Here the aim is to find, among 9 films with (10-10) faces, one with an ionisation energy of 4.7 eV, within 0.1 eV. The calculations use PBE in GPAW and cover one candidate at a time. The crystal structures had been relaxed with LDA before these calculations.

Earlier calculations give the band gap for every candidate. They are listed below.

```
candidate        crystal structure                     film  band gap (eV)
AlAs(10-10)                      –  14 Å, As at the surface          1.479
AlN(10-10)                wurtzite                    5.4 Å          2.603
GaInO3(10-10)             P6_3/mmc                   11.4 Å          1.241
GaAs(10-10)                      –  10 Å, As at the surface          1.093
CdTe(10-10)               wurtzite                    3.9 Å          1.825
Al4SbAs3(10-10)                  –  14 Å, Sb at the surface          0.674
Ga3As2N(10-10)                   –   10 Å, N at the surface          0.232
Al4As3N(10-10)                   –   14 Å, N at the surface          1.030
GaP(10-10)                wurtzite                    6.6 Å          1.464
```

Earlier work on films with (10-10) faces gives a rule. A larger band gap mostly means a higher ionisation energy. The search follows this rule.

The first candidate is Al4SbAs3(10-10). Its ionisation energy comes out as 4.2 eV. This is too low. So the next candidate should have a larger band gap. It is GaInO3(10-10), with a band gap of 1.241 eV. It gives 5.9 eV. A straight line through the last two results puts the target at a band gap of about 0.841 eV. Of the candidates left, Al4As3N(10-10) comes nearest, at 1.030 eV. It gives 4.7 eV. This is the crystal that was looked for. The search ends here.